## Matching a required strain normal to the plane of K2AgF4 (I4/mmm) through the biaxial strain in the (110) plane

Using vdW-DF-C09 in SIESTA, we searched for the biaxial strain in the (110) plane at which the strain normal to the plane of K2AgF4 (I4/mmm) came to -2.1 %, within 0.2 %. The only settings at which runs could be carried out were -1.5, -0.75, +0.75 and +1.5 %.

The first setting tried was -0.75 %, and the result was 1.1 %. At this point the value was too high. From physics, a crystal that is stretched in a plane usually gets thinner across it. Following this, +1.5 % was run next and gave -2.0 %. The result was within the tolerance, and the search ended here after two runs.